The aim is to find the pressure at which Te (Pm-3m) has a lattice parameter a of 3.15 Å, within 0.01 Å. The runs use PBEsol in CP2K. Calculations are available only at 0, 1.5, 3 and 4.5 GPa.

The search starts at 3 GPa. This gives 3.13 Å.
The last result was too low. In general, pressure usually shortens the lattice parameters. This led to 0 GPa as the next setting, with a result of 3.17 Å.
By a linear estimate, the target lies at about 1.5 GPa. The run is made at 1.5 GPa, the nearest possible setting. It yields 3.15 Å.
The result lies within the tolerance. No further runs were needed.